### Searching films with (11-20) faces that contain selenium for a target ionisation energy

Among 11 films with (11-20) faces that contain selenium, we want one whose ionisation energy comes to 4.626 eV, within 0.060 eV. Calculations run one candidate at a time with PBEsol in SIESTA.

The table below lists the band gap for each candidate, taken from earlier calculations.

| candidate | crystal structure | film | band gap (eV) |
|---|---|---|---|
| ZnCdSeS(11-20) | P3m1 | 8.1 Å | 2.2 |
| SnPb4Se5(11-20) | R-3m | 8.6 Å | 0.8 |
| Mg2GeSe3(11-20) | P-3m1 | 3.9 Å | 2.2 |
| InCuSeS(11-20) | P3m1 | 4.0 Å | 1.2 |
| Sn2SeS(11-20) | R-3m | 4.1 Å | 1.2 |
| Cd2SeS(11-20) | P3m1 | 6.3 Å | 2.1 |
| Y2SeC(11-20) | R-3m | 3.7 Å | 1.4 |
| CdSnTeSe(11-20) | R3m | 6.4 Å | 1.4 |
| GePb4Te4Se(11-20) | R3m | 4.4 Å | 1.1 |
| Zn2SeS(11-20) | R3m | 3.9 Å | 3.1 |
| Pb2SeS(11-20) | R-3m | 4.2 Å | 1.7 |

To pick the next candidate, it helps that in earlier results for films with (11-20) faces that contain selenium, those with a larger band gap mostly had a higher ionisation energy.

To start, we calculate Y2SeC(11-20) and get 3.198 eV. That is too low, so a crystal with a larger band gap is next: Mg2GeSe3(11-20), whose band gap is 2.2 eV. It gives 5.563 eV. From a straight line through the last two results, the target lies at a band gap of about 1.9 eV. The best match left is Pb2SeS(11-20), with 1.7 eV, and it gives 4.685 eV. This is the crystal we were looking for, so the search stops here.